Using r2SCAN in the unnamed plane-wave code, we look for the share of Ti replaced by Nb at which TiC (rock salt) has a bulk modulus of 270.43 GPa, give or take 3.00 GPa. The settings we can compute are limited to 0, 25, 50, 75 and 100 %.

At 0 %, the first run gives 263.45 GPa.

A first run at the outermost setting gave a value that was too low. The only way to go from there is toward the other end, so we tried 25 % next and got 277.87 GPa. Neither 0 % nor 25 % gets within the tolerance of the target, although 270.43 GPa sits between their results and the two settings are neighbours. The closer result belongs to 0 %, at 263.45 GPa. Drawing a straight line between the two results, the target would be reached at about 12 %.